### Finding a crystal with a chosen transverse speed of sound among crystals that contain rhodium

Which of 12 crystals that contain rhodium has a transverse speed of sound of 3.142 km/s, within 0.070 km/s? We calculate the transverse speed of sound for one candidate at a time, using MACE-MPA-0 in MACE.

For every candidate, the volume per atom is already known from earlier calculations. Here they are.

| candidate | structure | volume per atom (Å³) |
|---|---|---|
| Ni2Rh | CdI2 type | 12.28 |
| ZnCuRh4O8 | F-43m | 11.49 |
| NiRh2 | Immm | 13.27 |
| Li4MgRh2Pb | R3m | 16.07 |
| Al6CoRh3Ru2 | Pmmm | 13.24 |
| Al3Rh2Ru | P-3m1 | 13.50 |
| CoRh | P4/nmm | 12.80 |
| Fe5Rh4Ir | P4/m | 13.72 |
| TiCo3Rh3Mo | P-4m2 | 13.21 |
| CoCu2Ag2Rh3 | P1 | 14.30 |
| CuRh | WC type | 13.31 |
| YRh | CsCl type | 20.35 |

Earlier results for crystals that contain rhodium show that those with a larger volume per atom mostly have a lower transverse speed of sound. We use this to guide the choice. First in line is CuRh. The calculated transverse speed of sound is 2.659 km/s. The value is below the target. We therefore choose Ni2Rh, which has a smaller volume per atom of 12.28 Å³, and obtain 3.235 km/s. A straight line through the last two results puts the target at a volume per atom of about 12.45 Å³. Of the crystals left, CoRh comes nearest, with 12.80 Å³. It gives 3.321 km/s. With CoRh we moved away from the target, not toward it. The volume per atom is a guide, not a rule, so the search continues. We are above the target, so the next crystal should have a larger volume per atom. NiRh2 fits, with 13.27 Å³, and gives 3.134 km/s. This is within the tolerance of the target, so this crystal is the one we were looking for.